At what share of Pt replaced by Ni does Pt2Si (P-62m) have a distance to the site's neighbours of 2.7526 Å, within 0.0030 Å? Calculations with PBEsol in the unnamed plane-wave code answer this. Calculations are available only at the following settings: 0, 5.56, 8.33 and 16.67 %.

Starting at 5.56 % yields 2.7115 Å.

The result falls short of the target. To find the direction, a second run follows at 0 % and yields 2.7520 Å. With that, the result lies within the tolerance, and the search stops after two runs.